Finding the biaxial strain in the (0001) plane that gives GaAlN2 (R3m) a target Poisson's ratio

Using PBEsol as run in Quantum ESPRESSO, calculations are performed for GaAlN2 (R3m) at several values of the biaxial strain in the (0001) plane until its Poisson's ratio lies within 0.002 of 0.260. It should be kept in mind that the runs are restricted to the settings -1.6, -0.8, 0, +0.8 and +1.6 %.

At +1.6 %, the first run gives a value of 0.240.

With the first run at an extreme setting and its value too low, all remaining choices lay on one side. Of these, 0 % was taken next. Its result was 0.261. This is close enough to the target to end the search, which took two runs in total.